For ZrTe2 (CdI2 type), we look for the biaxial strain in the (0001) plane at which the density comes to 6.701 g/cm³, allowing a deviation of 0.020 g/cm³. Each run uses LDA in SIESTA 5.4.2. Calculations are available only at the following settings: -2, -1, 0, +1 and +2 %.

Starting at 0 %, the calculation yields 6.806 g/cm³.

The value so far is too high. Because stretching a crystal usually lowers its density, the next setting should lie on the side this indicates, so we try +1 %. It gives 6.710 g/cm³.

Since this result is within the tolerance of the target, no further run is needed.